**Adjusting biaxial strain in the (0001) plane to set the in-plane stress of AlB2PN2 (P3m1)**

Target: an in-plane stress of −4.2 GPa (tolerance 0.7 GPa) for AlB2PN2 (P3m1), adjusted through the biaxial strain in the (0001) plane. Method: r2SCAN, VASP 6.6.1. Within this data set, the setting takes the values -1.5, -0.75, +0.75 and +1.5 % only.

A first run was made at +0.75 %. It gives 3.6 GPa.

The result is too high. The side of the next step is fixed by the fact that more stretching needs more tensile stress, and the run at −1.5 % gave −7.5 GPa.

The last two results, connected by a straight line, meet the target at about −0.83 %. At −0.75 %, the closest available setting, the result is −3.8 GPa.

This value lies within the tolerance of the target, and the search stops here.

All runs are summarized in the table below, in the sequence in which they were carried out.

| strain (%) | in-plane stress (GPa) |
|---|---|
| 0.75 | 3.6 |
| −1.5 | −7.5 |
| −0.75 | −3.8 |